# Ta3Mo3N4 (P4mm) with the share of N replaced by O varied to match a required lattice parameter c

Using r2SCAN+D3(BJ)-ATM in the unnamed code, we searched for the share of N replaced by O at which the lattice parameter c of Ta3Mo3N4 (P4mm) equalled 12.546 Å within 0.002 Å. Only 0, 5, 12.5 and 25 % were open to calculation, so the answer had to be chosen from among these values.

We began at 5 % and obtained 12.583 Å.
The value was too high. Since one run could not tell us the direction, we tried 25 % next and obtained 12.547 Å.
This was within the tolerance of the target, and the search ended after two runs.